Task: among 13 crystals that contain aluminium, find one with a maximum zone-centre phonon frequency without LO shift of 418.3 cm⁻¹, within 20.0 cm⁻¹. Each candidate is calculated separately with SevenNet-l3i5 in SevenNet. From earlier calculations, the bulk modulus is already known for each candidate:

```json
[
  {"candidate": "AlInHgTe2Se2", "structure": "C2", "bulk modulus (GPa)": 25.27},
  {"candidate": "MnAlSn", "structure": "P4/nmm", "bulk modulus (GPa)": 65.38},
  {"candidate": "ZnAl4CdO8", "structure": "F-43m", "bulk modulus (GPa)": 183.22},
  {"candidate": "Sc2Al2InN5", "structure": "C2/m", "bulk modulus (GPa)": 186.26},
  {"candidate": "TiAl2W3C2", "structure": "P3m1", "bulk modulus (GPa)": 180.33},
  {"candidate": "TiAl6W", "structure": "P4/mmm", "bulk modulus (GPa)": 129.46},
  {"candidate": "VAlSi2S2", "structure": "P4mm", "bulk modulus (GPa)": 89.37},
  {"candidate": "ScAlCu2O4", "structure": "C2/m", "bulk modulus (GPa)": 147.79},
  {"candidate": "LiAlSn2O6", "structure": "R3", "bulk modulus (GPa)": 142.67},
  {"candidate": "Al3InO6", "structure": "R-3", "bulk modulus (GPa)": 170.14},
  {"candidate": "AlIn3Bi4", "structure": "P-43m", "bulk modulus (GPa)": 32.86},
  {"candidate": "Sc2AlInO6", "structure": "P-6m2", "bulk modulus (GPa)": 168.24},
  {"candidate": "AlGaSnO5", "structure": "P2/m", "bulk modulus (GPa)": 149.62}
]
```

Among crystals that contain aluminium, earlier results show that a higher bulk modulus mostly goes with a higher maximum zone-centre phonon frequency without LO shift. We use this to choose the next candidate.

As a first candidate, ZnAl4CdO8 gives 806.7 cm⁻¹. The result is too high, so the search moves to a lower bulk modulus. For VAlSi2S2, with 89.37 GPa, the value is 409.4 cm⁻¹. That is within the tolerance, so this crystal is the answer, found after two runs.